Among 12 crystals that contain potassium, the goal is a minimum direct gap of 1.449 eV, within 0.100 eV. Candidates are calculated individually with r2SCAN+rVV10 using the unnamed plane-wave code. The formation energy values below come from earlier calculations, one for each candidate.

```
candidate   structure  formation energy (eV/atom)
KLaTi2O6        I-42m                     -3.3815
K2Na2I2O       I4/mmm                     -1.5437
RbKAl2Cl8        Cmmm                     -1.9324
K5AgTe3         P-62m                     -0.9163
KTaO3            Cmcm                     -2.6612
RbKAl2F8         Cmmm                     -3.6920
K5AgS3          P-62m                     -1.0068
K5AgSe3         P-62m                     -0.9923
KLaTiO4        P4/nmm                     -3.3263
K2Ge2Pb2O7        P-3                     -1.7990
KHf2BiO6        I-42m                     -2.8953
K2SnPbI6       P4/mmm                     -1.1780
```

Earlier results for crystals that contain potassium suggest that a higher formation energy usually goes with a smaller minimum direct gap, and we use that to guide the choice. For the first calculation I took KTaO3. The result is 4.608 eV. That is too high, so the next candidate should have a higher formation energy: K5AgS3, with -1.0068 eV/atom. It gives 1.611 eV. Drawing a straight line through the last two points, the target corresponds to a formation energy near -0.9174 eV/atom. The nearest remaining crystal is K5AgTe3 (-0.9163 eV/atom), which gives 1.474 eV. So this is the one, and the search ends after three runs.